For NiO2 (P-3m1), the question is which biaxial strain in the (0001) plane brings the mean nearest-neighbour distance to 1.851 Å within 0.001 Å. Calculations with r2SCAN+rVV10 in the unnamed code were used to find out. It should be said that runs could only be carried out at -1.5, -0.75, 0, +0.75 and +1.5 %, and no intermediate settings were considered.

At -1.5 %, the first calculation gives 1.844 Å. It is known that stretching a crystal usually moves its atoms apart. As the result up to this point was too low, this pointed towards -0.75 %, which gave 1.850 Å. The result is within the tolerance of the target, so the search finished after two runs.